**Determining the biaxial strain in the (0001) plane that yields a target volume per atom in CdCu2O3 (P3m1)**

At which biaxial strain in the (0001) plane does the volume per atom of CdCu2O3 (P3m1) come to 12.662 Å³, within a tolerance of 0.020 Å³? Calculations with PBEsol, carried out in VASP 6.6.1, are used to answer this. Runs were possible at -1.6, -0.8, 0, +0.8 and +1.6 % only, and the discussion below is confined to these settings.

As a starting point, the calculation at 0 % gives 12.562 Å³.

At +0.8 %, the calculation gives 12.661 Å³. This setting was selected because the preceding value was too low and because stretching a crystal usually gives it more volume.

The result agrees with the target of 12.662 Å³ to within the tolerance, so no further runs are required.